This page records a search for the pressure at which the density of AlCr2C (P6_3/mmc) comes to 5.47 g/cm³, with a tolerance of 0.04 g/cm³. All runs use PBE in the unnamed code. The runs are restricted to -2, -1, 0, 4.2, 9, 18, 30, 45 and 60 GPa. No other settings can be used.

A first calculation at 0 GPa yields 5.35 g/cm³. So far the result is too low, and we know that pressure raises the density. That points to 18 GPa as the next setting. It gives 5.80 g/cm³.

On a straight line through the two most recent points, the target would be met at about 4.8 GPa. The closest available setting, 4.2 GPa, gives 5.46 g/cm³. The result lies within the tolerance, which ends the search after three runs.